The strain along [111] under uniaxial stress is varied until the mean nearest-neighbour distance of BaTiO3 (cubic perovskite) lies within 0.001 Å of 2.160 Å. The mean nearest-neighbour distance is obtained with r2SCAN in VASP 6.6.1. Only the settings -3, -1.5, 0, +1.5 and +3 % are available for calculation.

Starting at -3 %, the result is 2.151 Å. The search has so far given a value that is too low. We used the fact that stretching a crystal usually moves its atoms apart to choose the next setting. That setting is 0 %. The result is 2.170 Å. A linear estimate from the last two runs places the target near -1.6 %. The run at -1.5 %, the nearest available setting, gives 2.160 Å. The target is met within the tolerance. The search ends with this run.

All runs described above are collected in the following table in chronological order.

| strain (%) | mean nearest-neighbour distance (Å) |
|---|---|
| -3 | 2.151 |
| 0 | 2.170 |
| -1.5 | 2.160 |